Search of crystals of four elements for a target density

Among 15 crystals of four elements, one with a density of 5.5 g/cm³, within 0.2 g/cm³, is sought. Calculations use PBEsol in Quantum ESPRESSO 7.5, one candidate per run.

Known mean atomic mass for all candidates:

```
candidate   structure  mean atomic mass (u)
GaIn2SbN2        P3m1                  74.9
LaCoAsO        P4/nmm                  72.2
Al2In2As3P       Pmm2                  67.4
CaLiAlHg        F-43m                  68.6
Sr2ZrRuO6        C2/m                  46.4
CoNiRuGe6        P3m1                  72.7
Zr2TaC2N        P-3m1                  66.9
NbVAg2O6        Fm-3m                  45.6
AlBSbN            R3m                  43.4
Hf4Al6CuAu       C2/m                  94.7
Cu4TeSeS2       P-6m2                  65.6
GaB2SbP2         P3m1                  45.8
NiPtSiGe       Pmc2_1                  88.6
Ga5InAs5N        P3m1                  71.0
PdPtIr2Si4         Pm                  99.8
```

Guide for crystals of four elements: a higher mean atomic mass mostly means a higher density, according to earlier results. Starting with Al2In2As3P, the calculated density is 4.5 g/cm³. The result is below the target, so the next candidate has a higher mean atomic mass: GaIn2SbN2, at 74.9 u. It gives 6.8 g/cm³. From a straight line through the two latest results, the target corresponds to a mean atomic mass of about 70.7 u. The next candidate is Ga5InAs5N, at 71.0 u, with a result of 5.5 g/cm³. The target of 5.5 g/cm³ is met by this crystal, and the search stops here.